**Screening films with (010) faces by surface energy**

The search covers 15 films with (010) faces. The goal is a surface energy of 0.43 J/m² within 0.05 J/m², calculated for each candidate in turn with PET-MAD-S 1.6+D3(BJ) in UPET. For each candidate we already know the mean nearest-neighbour distance from previous calculations, as the table shows.

| candidate | crystal structure | film | mean nearest-neighbour distance (Å) |
|---|---|---|---|
| In3AsP2(010) | Imm2 | 12.8 Å | 2.543 |
| MgTa2O6(010) | Pmn2_1 | 11.0 Å | 1.891 |
| Ba2LaNbO6(010) | C2/m | 12.3 Å | 2.154 |
| YSc2InN4(010) | C2/m | 8.2 Å | 2.165 |
| Al2In2BAs5(010) | Cm | 7.9 Å | 2.323 |
| Cd5Se2S3(010) | Cm | 6.3 Å | 2.507 |
| In3Sb2P(010) | Imm2 | 13.4 Å | 2.640 |
| AlIn2As2P(010) | Cm | 4.1 Å | 2.414 |
| MgCd3O4(010) | Amm2 | 13.0 Å | 2.045 |
| Lu2YN3(010) | Immm | 7.2 Å | 2.329 |
| Cd5HgS6(010) | Cm | 18.9 Å | 2.503 |
| CdHg4TeSe4(010) | Imm2 | 4.5 Å | 2.608 |
| NaBiS2(010) | Fdd2 | 8.7 Å | 2.653 |
| SiGeO4(010) | Cmmm | 6.1 Å | 1.769 |
| Sr3P4(010) | Fdd2 | 8.6 Å | 2.580 |

Earlier results for films with (010) faces show that a larger mean nearest-neighbour distance mostly goes with a lower surface energy. We use this to choose the next candidate.

In3Sb2P(010) comes first, with a surface energy of 0.56 J/m².

Too high, so you choose NaBiS2(010), whose mean nearest-neighbour distance is larger at 2.653 Å. The calculation gives 0.45 J/m².

The value is close enough to 0.43 J/m², so this crystal is the answer.